Adjusting biaxial strain in the (0001) plane to reach a target mean nearest-neighbour distance in HfSe2 (CdI2 type)

This search looks for the biaxial strain in the (0001) plane that brings the mean nearest-neighbour distance of HfSe2 (CdI2 type) to 2.703 Å within 0.001 Å. All runs use PBE+rVV10L in VASP. For now, the runs are limited to the settings 0, +1, +2 and +3 %.

The search begins at 0 %, which gives 2.679 Å. The value so far is too low. Because stretching a crystal usually moves its atoms apart, the next run uses +1 %, which gives 2.687 Å. A straight line through the last two runs reaches the target at about +3.0 %. The nearest available setting is +3 %, which gives 2.703 Å. The search is complete after three runs, since the value meets the tolerance.